At which pressure does the band gap of Ga2O3 (corundum) reach 2.68 eV, within 0.01 eV? Calculations with PBEsol in the unnamed plane-wave code answer this. The available runs use -2, -1, 0, 0.9, 2.1, 4.5, 9, 15, 22.5 and 30 GPa, and nothing lies in between.

The first run, at 0 GPa, gives 2.70 eV. The value is too high, but one run cannot tell us the direction. So we try 2.1 GPa and obtain 2.80 eV. The direction is wrong, so we switch sides and calculate at -1 GPa. The result is 2.65 eV. The search ends without a setting that fits. The results for the neighbours -1 GPa and 0 GPa enclose the target of 2.68 eV, but each misses it by more than the tolerance. The best available choice is 0 GPa, which gives 2.70 eV, while a straight line between the two points reaches 2.68 eV at about -0.40 GPa.